Which of 10 crystals of space group Pm has a minimum direct gap of 0.67 eV, within 0.03 eV? Candidates are calculated one after another with r2SCAN+rVV10 in VASP. The table lists the mean nearest-neighbour distance for each candidate, known from earlier calculations.

| candidate | mean nearest-neighbour distance (Å) |
|---|---|
| Ge2SeS | 2.4649 |
| Ge4TeSe3 | 2.5725 |
| Ge4TeSe2S | 2.5256 |
| Sn4Te2SeS | 2.8023 |
| Ge4Te3S | 2.6719 |
| Ge3PbSe4 | 2.5854 |
| Sn8Te3Se4S | 2.7765 |
| W4TeSe3S4 | 2.4619 |
| HfSeS | 2.5783 |
| Ge2Sn2Te3Se | 2.7240 |

In earlier results for crystals of space group Pm, crystals whose mean nearest-neighbour distance is larger mostly had a smaller minimum direct gap. The search follows this rule within the family.

1. A first calculation, for Ge4TeSe3, yields 0.99 eV.
2. With the result too high, Ge2Sn2Te3Se is chosen for its larger mean nearest-neighbour distance of 2.7240 Å. It returns 0.68 eV.

This is the crystal the search was looking for, found after two runs.